I am searching 11 crystals of space group Pm for a minimum direct gap of 4.6 eV, within 0.2 eV, calculating one candidate at a time with GLLB-SC in GPAW 26.7.0. Geometries: relaxed earlier with PBE, then kept fixed for these calculations. I list the known mean atomic mass of every candidate here:

| candidate | mean atomic mass (u) |
|---|---|
| Zn4TeSe2S | 72.4 |
| Si3Ge | 39.2 |
| ScGa2BP4 | 39.9 |
| MgHg3SeS3 | 100.2 |
| ZrSi4GeN8 | 27.7 |
| GeSn2N4 | 52.3 |
| TaNb2AsO10 | 43.0 |
| Cd3HgSe4 | 106.7 |
| MgZn2CdTe4 | 97.2 |
| Zn2Hg2SeS3 | 88.4 |
| GaAl3N4 | 25.8 |

Earlier results for crystals of space group Pm show that those with a higher mean atomic mass mostly have a smaller minimum direct gap. I use this to choose the next candidate. Candidate 1 is GaAl3N4. Result: 5.3 eV. That is too high, so next is a crystal with a higher mean atomic mass: Si3Ge, at 39.2 u. It gives 1.0 eV. The last two results point, along a straight line, to a mean atomic mass near 28.0 u. I ran ZrSi4GeN8, whose mean atomic mass is 27.7 u, and got 4.5 eV. That matches 4.6 eV within tolerance, so I have my crystal.